Calculations with GLLB-SC in GPAW are used to find, among 13 crystals of four elements, a crystal whose band gap equals 4.5 eV to within 0.2 eV. Only one candidate is calculated at a time. The structures used here were obtained from a previous relaxation with PBE.

The following table gives the known mean atomic mass of each candidate.

```
candidate           mean atomic mass (u)
Li2AlGaO4 (C2/m)                    21.8
MgSnPb4S6 (P2/m)                    97.0
SrAgSeF (P4/nmm)                    73.4
Sr2HfTiO6 (Fm-3m)                   49.8
ZnCdHgTe3 (Imm2)                   126.9
Ga2In2AsP3 (Amm2)                   67.1
ZnCd2Te2S (Cm)                      96.2
BaCaSeO (P4/mmm)                    68.1
Li2HfWO6 (R3)                       47.2
KNaTe2H2 (Pm)                       53.2
Ba2HfTiO6 (P4/mmm)                  59.7
SrAgOF (P4/nmm)                     57.6
YInSi2O7 (C2)                       33.8
```

Among crystals of four elements, earlier results indicate that the band gap is mostly smaller where the mean atomic mass is higher. This trend was used in selecting candidates.

The calculation for YInSi2O7, chosen as the first candidate, gives 6.4 eV. Since the value is too high, the search moves to a higher mean atomic mass. For SrAgOF, with 57.6 u, 1.6 eV is obtained. A linear estimate from the two most recent results points to a mean atomic mass of about 43.2 u. The nearest remaining candidate is Li2HfWO6, with 47.2 u, for which 5.2 eV is obtained. A straight line through the last two results places the target at a mean atomic mass of about 49.2 u. Of the remaining candidates, Sr2HfTiO6 (49.8 u) comes closest and gives 4.8 eV. With the result above the target, KNaTe2H2 is selected next for its higher mean atomic mass of 53.2 u. This yields 4.5 eV. This crystal is thus the one sought, and no further candidates were calculated. In total, five runs were made.